# The bulk modulus across crystals of four elements and the crystal closest to a target

We are looking among 15 crystals of four elements for one with a bulk modulus of 135 GPa, give or take 5 GPa. Each candidate is calculated separately with PET-OMAD-S in UPET 0.3.1. Here is the volume per atom of each candidate, as found in earlier calculations.

```
candidate     structure  volume per atom (Å³)
CaGaSiH            P3m1                  16.4
HfTiSi4N8            Pm                  11.8
KNa3Ag8S6            Cm                  20.2
Zn6P3I2Br          P31m                  24.5
Ga3In2Sb2As3       Imm2                  27.2
AlIn3Sb3N          Pmm2                  27.3
AlGaPN               Cm                  15.0
TaAl7CuMo2           Cm                  14.8
MgPb3Se2S2           Cm                  25.0
Ga2In3Sb4As         R3m                  30.9
Be2Cd2HgTe5         R3m                  29.3
InB2Bi2As            Cm                  22.0
AlB2SbAs2          P3m1                  18.1
AlGa2SbAs2         Imm2                  24.7
Hf2VCN2            P3m1                  10.6
```

For crystals of four elements, earlier results point to a pattern: when the volume per atom is larger, the bulk modulus is mostly lower. We choose candidates with that in mind. Starting with MgPb3Se2S2, we get 52 GPa. Too low. We move to a smaller volume per atom and take TaAl7CuMo2, with 14.8 Å³, which gives 143 GPa. That is too high, so the next pick has a larger volume per atom: CaGaSiH, at 16.4 Å³. It gives 56 GPa. The linear estimate from the last two results is a volume per atom of about 14.9 Å³. Of those left, AlGaPN is nearest at 15.0 Å³: 114 GPa. So here is where the search ends. Going by the results so far and the rule we searched with, the crystal we want should have a volume per atom between 14.8 Å³ and 15.0 Å³. None of the untried candidates falls in that window. The closest we got was TaAl7CuMo2, at 143 GPa.